At what pressure does the volume per atom of Al2O3 (R-3c) reach 8.093 Å³, within 0.030 Å³? Calculations with vdW-DF-C09 in SIESTA 5.4.2 answer this. We may pick from 0, 5, 10, 15 and 20 GPa. No other setting can be run.

At 0 GPa, the first run gives 8.706 Å³. Our value is too high. Because pressure lowers the volume per atom, the search moves toward 5 GPa. That run gives 8.527 Å³. A straight line through the last two runs reaches the target near 17.1 GPa. The closest available setting is 15 GPa. It gives 8.218 Å³. The linear estimate from the last two runs is 19.0 GPa. Nearest to that is 20 GPa, which gives 8.082 Å³. Close enough. The target of 8.093 Å³ is reached, and the search ends after four runs.